# Searching films that contain chlorine for a target ionisation energy

Goal: among 10 films that contain chlorine, one with an ionisation energy of 6.61 eV, within 0.10 eV. Candidates run one by one with LDA in VASP. Structures were relaxed beforehand with PBEsol.

Earlier calculations give the band gap of each candidate:

```
candidate        crystal structure                     film  band gap (eV)
Cs2HfCl6(111)                Fm-3m                   17.9 Å           4.05
CuCl(110)              zinc blende                    7.5 Å           1.49
Rb4HCl3(110)                P4/mmm                   16.1 Å           2.77
CuAgBrCl(11-20)               P3m1                    7.9 Å           1.08
Ca2SbCl(11-20)                P3m1                   11.4 Å           1.10
PbClF(100)                  P4/nmm                   10.2 Å           3.32
LiAgCl2(11-20)                 R3m                    8.0 Å           2.70
Li4NCl(11-20)                 R-3m                    7.2 Å           1.45
Li3ICl2(110)                I4/mmm                   13.7 Å           4.53
Sr2Ca2H7Cl(010)                  –  14 Å, Cl at the surface           2.84
```

The choice is guided by earlier results for films that contain chlorine: where the band gap is larger, the ionisation energy is mostly higher.

1. Start with Li4NCl(11-20). Its ionisation energy is 3.73 eV.
2. That is too low, so the next candidate has a larger band gap: Cs2HfCl6(111), with 4.05 eV. It gives 6.99 eV.
3. To bring the result down, PbClF(100) was tried, having a smaller band gap of 3.32 eV. It gives 6.59 eV.

This crystal meets the target of 6.61 eV within tolerance. Search ends.